The aim was to identify the biaxial strain in the (001) plane at which HfO2 (P4_2/nmc) has a density of 10.686 g/cm³, within 0.020 g/cm³. To this end, rSCAN calculations were carried out with VASP. The search is limited to the values -3, -2, -1 and 0 %, at which calculations can be performed.

A value of 11.033 g/cm³ resulted from the initial run at −2 %. The value obtained so far was too high. Since stretching a crystal usually lowers its density, the search moved to −1 %, which gave 10.866 g/cm³. A straight line through the last two runs reaches the target at about +0.1 %. The nearest available setting, 0 %, gave 10.698 g/cm³. This result agrees with the target within the tolerance, so that no further runs were required.